Search over biaxial strain in the (0001) plane for a given volume per atom of Ir5B4 (P6_3/mmc)

This part of the data set records a search for the biaxial strain in the (0001) plane that brings the volume per atom of Ir5B4 (P6_3/mmc) to 11.091 Å³, to within 0.010 Å³, using calculations with PBEsol in VASP. Runs can be carried out at 0, +1, +2 and +3 % and at no other settings.

Starting at 0 %, the value obtained is 11.017 Å³. The value so far was too low, and since stretching a crystal usually gives it more volume, the search moved to +1 %, which gave 11.066 Å³.

Since the last change helped but did not go far enough, the next calculation is placed at +3 %, beyond the previous setting. It gives 11.178 Å³. Since the target falls between the values obtained at +1 % and +3 %, a run is made at +2 %, which lies between those settings. It gives 11.118 Å³. Although the target of 11.091 Å³ lies between the results of +1 % and +2 %, which are neighbours among the available settings, neither result is within the tolerance, so no setting was found. Of the two, +1 % is closer, at 11.066 Å³, and a straight line through both results reaches the target near +1.5 %.